This report follows a search among 13 crystals that contain fluorine. The target is a minimum direct gap of 7.3 eV within 0.2 eV, and we calculate each candidate with HSE06@PBE in GPAW 26.7.0. The crystal structures come from an earlier relaxation with PBE. We already know the mean atomic mass of all candidates, as the following table shows.

```
candidate                  mean atomic mass (u)
K2NaYF6 (Fm-3m)                              30
LaOF (half-Heusler)                          58
CaClF (P4/nmm)                               32
BeF2 (rutile)                                16
NaYF4 (R-3m)                                 31
Rb2ZrF6 (P-3m1)                              42
Na2LiAg2F5 (Imm2)                            36
CdPbF4 (R-3m)                                66
KNbF6 (P4_2/mcm)                             31
Cs2GaTlI3F3 (R3m)                            98
BaLiF3 (cubic perovskite)                    40
Cs2KInF6 (Fm-3m)                             53
YF3 (Fm-3m)                                  36
```

The choice follows a trend from earlier results for crystals that contain fluorine: where the mean atomic mass is higher, the minimum direct gap is mostly smaller.

For Cs2KInF6, the first candidate, we get 7.7 eV.

We are above the target and move to a higher mean atomic mass: LaOF, at 58 u, yields 7.2 eV.

This is the crystal in question, and the search ends after two runs.